## On the pressure at which Si5Ge2Sn3 (R3m) attains a prescribed mean nearest-neighbour distance

For Si5Ge2Sn3 (R3m), the aim is a mean nearest-neighbour distance of 2.42 Å, within 0.01 Å, and the quantity to be varied is the pressure. The calculations were carried out at the PET-OMat-S level in UPET. Calculations are, however, available only at 0, 1.5, 3 and 6 GPa, so the answer must be drawn from these settings alone.

A first calculation at 0 GPa produces 2.49 Å. 3 GPa is the setting taken next. The reasoning is straightforward: the value is at present too high, and pressure usually brings the atoms closer together. At 3 GPa the calculation gives 2.45 Å. Drawing a straight line through the two most recent results, one expects the target at roughly 5.3 GPa. At 6 GPa, the nearest available setting, the value is 2.42 Å. This falls within the tolerance, and the search concludes after three runs.